We sought the biaxial strain in the (010) plane at which the minimum direct gap of TaNbAl2O8 (Cm) reaches 4.33 eV, within 0.01 eV, using SCAN calculations in VASP. Structural relaxation had been carried out beforehand with PBE. Within this study, runs can be made at -2.4, -1.2, 0, +1.2 and +2.4 % and at no other setting.

Starting from +1.2 %, we obtain 4.29 eV.

To establish a direction after this too-low value, we calculated at 0 %, obtaining 4.33 eV. Since this result is within the tolerance, no further runs were needed. In total, the search took two runs.